# Which biaxial strain in the (110) plane gives AlAs (zinc blende) the wanted minimum direct gap

The aim is the biaxial strain in the (110) plane at which the minimum direct gap of AlAs (zinc blende) comes to 2.725 eV, within 0.010 eV. The runs use HSE03 in VASP. The geometries used here were relaxed with PBEsol in an earlier step. No setting other than -0.75, 0, +0.75 and +1.5 % can be run.

Starting at 0 %, the value is 2.684 eV. One run cannot show the direction for a value below the target. A run at +1.5 % is added and gives 2.361 eV. Wrong direction. The run at -0.75 %, on the other side, gives 2.720 eV. This matches the target within the tolerance. The search ends here, after three runs.